# Pressure and the mean nearest-neighbour distance of Ni2HN (P-4m2)

Task: find the pressure at which Ni2HN (P-4m2) has a mean nearest-neighbour distance of 1.748 Å (tolerance 0.003 Å). Method: PET-MAD-S 1.6, in UPET. Only the settings 0, 4, 8 and 16 GPa are available for calculation.

Run 1 (0 GPa): 1.765 Å. Result so far: too high. Known relation: pressure usually brings the atoms closer together. Next setting accordingly: 4 GPa. Value: 1.747 Å.

The result lies within the tolerance around the target 1.748 Å. The search stops after two runs. Interpolating between the runs gives about 3.78 GPa for exactly 1.748 Å.